**Searching among crystals that contain indium for a given bulk modulus**

Task: among 11 crystals that contain indium, find one with a bulk modulus of 52.9 GPa ± 4.0 GPa. Each candidate is calculated separately with PET-OMAD-S in UPET 0.3.1.

Earlier calculations give the following mean nearest-neighbour distances for the candidates.

| candidate | structure | mean nearest-neighbour distance (Å) |
|---|---|---|
| In4Cu | Ccce | 2.716 |
| Al3In3Sb5As | Pm | 2.653 |
| Al4GaIn2As7 | Imm2 | 2.480 |
| Al2Ga2In4Sb3As5 | Pm | 2.562 |
| AlInS3 | Cc | 2.273 |
| Ti6AlInC2 | Pmma | 2.250 |
| Ga3InSb4 | R3m | 2.665 |
| ScInN2 | Pmc2_1 | 2.106 |
| Y3Sc2InN6 | P3m1 | 2.334 |
| AlGa2In2P5 | R3m | 2.405 |
| AlGa3InSb5 | R3m | 2.666 |

The mean nearest-neighbour distance serves as a guide here, since earlier results for crystals that contain indium show that a larger mean nearest-neighbour distance mostly comes with a lower bulk modulus.

The calculation for Al4GaIn2As7, the first candidate, yields 61.9 GPa. Above the target. Next is Al2Ga2In4Sb3As5, whose mean nearest-neighbour distance is larger at 2.562 Å, with a result of 51.6 GPa. After two runs, Al2Ga2In4Sb3As5 gives 51.6 GPa, which meets the target.